This section looks for the pressure that gives VAlGe2 (R3m) a Fermi velocity of 2.8 ×10⁵ m/s, within 0.1 ×10⁵ m/s. All runs use LDA in CP2K. Calculations are available only at 0, 5, 10 and 20 GPa.

The first run is at 20 GPa. It gives 3.2 ×10⁵ m/s. The first run used an extreme setting. Its value was too high. Only settings on one side remain. The next run uses 5 GPa. It gives 2.5 ×10⁵ m/s.

A straight line through the last two runs reaches the target at about 11.4 GPa. The nearest available setting is 10 GPa. It gives 2.6 ×10⁵ m/s. The search ends without a match. The results for the adjacent settings 10 GPa and 20 GPa bracket the target of 2.8 ×10⁵ m/s. Both miss the tolerance. The nearer result is 2.6 ×10⁵ m/s, from 10 GPa. A straight line between them crosses the target at about 13.3 GPa.